### Searching point defects in crystals that contain silicon for a target gap between filled and empty levels

We look for a crystal among 10 point defects in crystals that contain silicon whose gap between filled and empty levels is 1.9 eV, to within 0.2 eV. Each candidate is calculated separately with HSE06, using the unnamed plane-wave code.

Previous calculations provide the distance to the site's neighbours of all candidates, and we summarise them in the table that follows.

| candidate | crystal structure | defect | mean distance to neighbours (Å) |
|---|---|---|---|
| Si | Cmcm | Cl-doped, cell of 60 atoms | 2.8728 |
| Y2Si2O7 | C2/m | 25% Sc | 2.1426 |
| CdSiP2 | I-42d | Fe-doped, cell of 40 atoms | 2.4413 |
| Mg2SiO4 | P-3m1 | 12.5% In | 2.0479 |
| ZrSiO4 | I4_1/amd | Sb-doped, cell of 48 atoms | 2.2350 |
| SiC | R3m | Sn-doped, cell of 40 atoms | 2.0671 |
| ZnCu2SiS4 | Pmn2_1 | Ge-doped, cell of 32 atoms | 2.2315 |
| Ag2HgSiS4 | I-42m | Ga-doped, cell of 32 atoms | 2.5060 |
| MgSiN2 | Pna2_1 | Mn-doped, cell of 32 atoms | 2.1192 |
| Ba2SiTe4 | P2_1/m | La-doped, cell of 28 atoms | 3.3728 |

The choice is guided by earlier results for point defects in crystals that contain silicon. In those, crystals with a larger distance to the site's neighbours mostly show a smaller gap between filled and empty levels.

1. Run 1: Mn-doped MgSiN2, which gives 4.6 eV.
2. The value exceeds the target. A candidate with a larger distance to the site's neighbours is Fe-doped CdSiP2 (2.4413 Å), and its result is 1.8 eV.

The search is complete: this is the crystal we were after, found after two runs.